### Target volume per atom: a search among crystals of four elements

This memo tracks a search through 13 crystals of four elements for a volume per atom of 11.4 Å³, within 0.6 Å³. Each candidate is run separately with PBE in the unnamed code.

Here is the known mean atomic mass for every candidate.

| candidate | structure | mean atomic mass (u) |
|---|---|---|
| Ba3NaRu2O9 | P6_3/mmc | 52.07 |
| Zn3Hg2PbSe6 | Cm | 106.53 |
| SrLi2Nb2O7 | I4/mmm | 33.28 |
| ZnHg2TeS2 | Imm2 | 109.71 |
| Na2TaNbO6 | P4/m | 41.58 |
| TiSi3SnC3 | P3m1 | 35.86 |
| NaCo5O3F5 | Cm | 32.90 |
| SrCa2Ni3O6 | Cmmm | 36.65 |
| In4SbAs2P | Cm | 95.23 |
| Si8GeSn2C5 | P3m1 | 37.17 |
| Si2GePb3C6 | P31m | 68.54 |
| Pt3IrSi3Ge | Pm | 116.79 |
| Na2CaIN | P4/mmm | 45.39 |

For crystals of four elements, earlier results point to a trend: the mean atomic mass and the volume per atom mostly rise together. So a higher mean atomic mass suggests a larger volume per atom, and we pick accordingly.

Starting with Si2GePb3C6, we get a volume per atom of 14.7 Å³.

Too high. Next is Ba3NaRu2O9, whose mean atomic mass is lower at 52.07 u, and it gives 14.8 Å³.

That went the wrong way. Ba3NaRu2O9 does not follow the rule of thumb, which tells us mean atomic mass is not all that counts. On with the search. Since the value is too high, we try SrCa2Ni3O6, which has a lower mean atomic mass of 36.65 u. Result: 12.1 Å³.

That is too high, so we move to a crystal with a lower mean atomic mass: SrLi2Nb2O7, at 33.28 u. It gives 12.1 Å³.

The result is above target, so a lower mean atomic mass is called for. NaCo5O3F5 has 32.90 u and comes out at 11.8 Å³.

That matches the target of 11.4 Å³, and the search ends with this crystal.